Using PBEsol in VASP, we look for the biaxial strain in the (001) plane at which NbVO4 (I4_1md) reaches a mean nearest-neighbour distance of 1.9549 Å, allowing a deviation of 0.0010 Å. We cannot choose the setting freely, because runs are possible only at -2, -1, 0, +1 and +2 %.

Our first run is at 0 %. It gives 1.9496 Å. As stretching a crystal usually moves its atoms apart, and the present value is too low, the search moves towards +1 %. With this setting we obtain 1.9544 Å. This agrees with the target within the tolerance, which concludes the search.